The question is which biaxial strain in the (111) plane gives CaTe (rock salt) a phonon-limited electron mobility at 300 K normal to the strained plane of 108.6 cm²/(V s), within 0.8 cm²/(V s). It was answered by calculations with PBEsol in Quantum ESPRESSO. For the mobility, the bands were fitted to HSE06 in VASP, and the electron–phonon couplings come from a GGA in Quantum ESPRESSO. Calculations are available only at the following settings: -3, -2, -1 and 0 %.

The first run, at 0 %, gives 93.9 cm²/(V s). The first run sat at one end of the available settings and its value came out too low. That leaves only the settings on one side, so the next run uses −1 %, which gives 99.6 cm²/(V s).

A straight-line estimate through the last two runs lands at about −2.6 %. Since −3 % is the nearest available setting, that was run next, giving 110.5 cm²/(V s). Because the target lies between what −3 % and −1 % gave, we chose −2 %, which sits between the two, and got 106.3 cm²/(V s). Here the available settings are simply too coarse. The target of 108.6 cm²/(V s) falls between neighbouring settings −3 % and −2 %, and neither result is within the tolerance. Interpolating in a straight line gives about −2.5 %. The closest actual result is 110.5 cm²/(V s), for −3 %.